For Sb4Te3S3 (C2/m) I look for the biaxial strain in the (001) plane at which the density comes to 5.742 g/cm³, within 0.010 g/cm³, using PBE+D3(BJ) calculations in the unnamed plane-wave code. I can only run the calculation at -2, -1, 0, +1 and +2 %, so I will restrict the search to these settings.

To start, I take 0 % and get 5.672 g/cm³.

Since the value is too low and stretching a crystal usually lowers its density, I shift to -1 %. The result there is 5.742 g/cm³.

This is near enough to 5.742 g/cm³, and the search is finished.